Finding the biaxial strain in the (001) plane that gives PdPtSi (Amm2) a chosen density

The aim is to find the biaxial strain in the (001) plane at which the density of PdPtSi (Amm2) reaches 12.61 g/cm³, within 0.01 g/cm³. Calculations with PET-MAD-S 1.6 in UPET 0.3.1 answer this. Each calculation must use one of the settings -0.8, 0, +0.8 and +1.6 %. Settings outside this list are not available.

The initial setting is 0 %. It gives 12.67 g/cm³. The last result was too high. The correction follows from the fact that stretching a crystal usually lowers its density. The next run was made at +1.6 %. This gave 12.54 g/cm³.

Following a straight line through the two latest results, the target should lie near +0.74 %. The run is made at +0.8 % and yields 12.60 g/cm³. The result meets the target of 12.61 g/cm³ within the tolerance. No further run is needed, and the search ends after three runs.